### Strain along [0001] under uniaxial stress required for a specified uniaxial stress in Co3Ge2Se2 (R-3m)

This memo records a search for the strain along [0001] under uniaxial stress at which Co3Ge2Se2 (R-3m) has a uniaxial stress of 3.6 GPa, within 0.4 GPa, using PBEsol in VASP 6.6.1. Calculations can be carried out for -2.4, -1.2, +1.2 and +2.4 % only, and at no other setting.

The first run, at -2.4 %, gives -5.0 GPa. The current value is too low. Since more stretching needs more tensile stress, the next run uses +1.2 %. It gives 2.0 GPa. From a straight line through the two latest results, the target falls at roughly +2.0 %. The closest available setting is +2.4 %. It yields 3.6 GPa. The result meets the target of 3.6 GPa within tolerance. The search ends after three runs.